The task is to identify which of 16 films that contain germanium has a work function of 3.378 eV, within 0.060 eV. The work function is calculated for one candidate at a time with PBEsol in Quantum ESPRESSO. The candidates and their mean nearest-neighbour distance, as obtained in earlier calculations, are listed in the table below.

| candidate | crystal structure | film | mean nearest-neighbour distance (Å) |
|---|---|---|---|
| Cu2GeSe3(100) | Imm2 | 8.0 Å | 2.348 |
| IrGe(010) | Pnma | 3.6 Å | 2.415 |
| La5Zn2Al3Ge5(110) | – | 8 Å, Zn at the surface | 2.667 |
| Si4Ge2SnC3(100) | I-4m2 | 5.2 Å | 1.982 |
| TiRuGe(001) | P4/nmm | 18.2 Å | 2.581 |
| HfCuGe(001) | I4/mmm | 20.0 Å | 2.594 |
| TiPtSiGe(100) | – | 7 Å, Pt at the surface | 2.468 |
| PdPtGe2(010) | Pmc2_1 | 6.1 Å | 2.447 |
| LiFe6Ge4(0001) | R-3m | 19.1 Å | 2.429 |
| NiPdGe2(100) | Pmn2_1 | 5.2 Å | 2.353 |
| Si5Ge4C(11-20) | R3m | 5.6 Å | 2.260 |
| MoSiGe(110) | I4mm | 9.2 Å | 2.550 |
| NiPtGe2(100) | Pmn2_1 | 5.4 Å | 2.371 |
| LaCoAgGe2(100) | I-4m2 | 8.4 Å | 2.523 |
| Ni2Ge(010) | Pnma | 3.8 Å | 2.390 |
| Ge2Sb2Te5(010) | Cm | 9.0 Å | 2.794 |

Among films that contain germanium, a larger mean nearest-neighbour distance has in earlier results mostly gone with a smaller work function. The choice of candidates is guided accordingly.

The search begins with LaCoAgGe2(100). Its work function is calculated as 3.624 eV. Since the result exceeds the target, the next candidate should have a larger mean nearest-neighbour distance. This is HfCuGe(001) (2.594 Å), which gives 3.477 eV. From a straight line through the previous two results, the target should lie at a mean nearest-neighbour distance of about 2.642 Å. The nearest remaining crystal, La5Zn2Al3Ge5(110) at 2.667 Å, gives 3.368 eV. The search is therefore complete, with this crystal as the result after three runs.